Finding a crystal with a wanted lattice thermal conductivity at 300 K among crystals of space group R-3m

This part looks for a crystal among 12 crystals of space group R-3m whose lattice thermal conductivity at 300 K is 47.7 W/(m K), with a tolerance of 2.0 W/(m K). Candidates are calculated one after the other with PET-MAD-S 1.6, using UPET 0.3.1.

Earlier calculations give the Debye temperature for every candidate, as shown in the following table.

```
candidate  elastic Debye temperature (K)
CsLaTe2                           160.01
ZnGeN2                            589.65
MgGeN2                            825.35
Ge3Sn3N8                          601.61
SiGe5N8                           835.23
GaAlN2                            866.17
K4ZnAs2                           194.55
ZnSiN2                            721.06
Y2ScInN4                          575.81
Si3Ge3N8                          993.43
Sc4GaN5                           789.65
Zr3Ge3N8                          531.31
```

For crystals of space group R-3m, previous calculations suggest that a higher Debye temperature usually goes together with a higher lattice thermal conductivity at 300 K. The search made use of this trend.

For the first candidate, ZnGeN2, the calculated lattice thermal conductivity at 300 K is 5.8 W/(m K).

The value is too low. The next choice is therefore Si3Ge3N8, which has a higher Debye temperature of 993.43 K, and its result is 46.5 W/(m K).

Since this lies within the tolerance, this crystal is the one being searched for.